Calculations with UPET 0.3.1 at the PET-MAD-S 1.6 level are employed to determine the pressure at which the change in volume per atom of Mg2Cd4Se3S3 (P3m1) equals −4.7 % within 0.6 %. It should be kept in mind that the available settings are limited to 2, 4, 6 and 8 GPa.

At 6 GPa, the initial calculation yields −8.8 %.

Being too low, the value calls for a second run to find the direction, and at 8 GPa this yields −11.0 %.

Drawing a straight line through the last two points suggests roughly 2.3 GPa, so the run is made at the nearest setting, 2 GPa, which yields −3.4 %.

With the target enclosed by the values at 2 GPa and 6 GPa, a run at the intermediate setting 4 GPa follows, giving −6.3 %.

The target of −4.7 % falls between the results for 2 GPa and 4 GPa, two neighbouring settings, and since neither is within the tolerance, the search concluded without a match. The closest result is that of 2 GPa, at −3.4 %, while a straight line between the two points meets the target at about 2.9 GPa.